**Identification of a crystal with a given ionisation energy from among films with (010) faces**

Among 11 films with (010) faces, one is sought whose ionisation energy equals 6.046 eV within 0.080 eV. The candidates are calculated one after the other with PBEsol in GPAW. The values of band gap from earlier calculations are collected in the following table.

```
candidate	crystal structure	film	band gap (eV)
AlIn2Sb2P(010)	Cm	8.8 Å	0.964
Li2ScBiS4(010)	C2/m	3.8 Å	2.759
PbF2(010)	Pnma	9.6 Å	4.127
ZnCd2Te3(010)	Imm2	13.5 Å	1.282
Sn2S3(010)	Pnma	7.6 Å	1.625
Al3As2P(010)	Cc	17.9 Å	0.875
ZnGeN2(010)	Pna2_1	6.4 Å	1.581
NaBiS2(010)	Fdd2	8.7 Å	0.859
Sc2AlIn3N6(010)	C2/m	9.6 Å	0.395
BaGa2As2(010)	P2_1/c	14.8 Å	0.851
SiGe3H(010)	–	13 Å, H-capped, H at the surface	0.307
```

Since earlier results for films with (010) faces show that a larger band gap mostly accompanies a higher ionisation energy, this relation serves as a guide in choosing among the candidates.

1. For Sn2S3(010), the first candidate, the calculation gives 5.799 eV.
2. The value is too low. Taking Li2ScBiS4(010) next, whose band gap is 2.759 eV and thus larger, gives 5.692 eV.
3. For Li2ScBiS4(010), the result moved in the wrong direction, which shows that the band gap is not the sole guide. The search is continued. Since the value is too low, a candidate with a larger band gap is chosen, namely PbF2(010) (4.127 eV). The calculation gives 6.090 eV.

With 6.090 eV, PbF2(010) meets the target of 6.046 eV. In total, three runs were needed.